## The biaxial strain in the (0001) plane that gives Hg3SO6 (P3_121) a chosen mean nearest-neighbour distance

At which biaxial strain in the (0001) plane does Hg3SO6 (P3_121) have a mean nearest-neighbour distance of 1.7821 Å, to within 0.0010 Å? We address this with r2SCAN+D3(BJ) calculations in VASP. Runs were possible only at the settings -1.2, 0, +1.2 and +2.4 %.

The starting point is 0 %. It gives 1.7900 Å. The result so far is too high. It is known that stretching a crystal usually moves its atoms apart. The next run therefore uses −1.2 %. It gives 1.7828 Å. This is close enough to the target value of 1.7821 Å. The search therefore ends.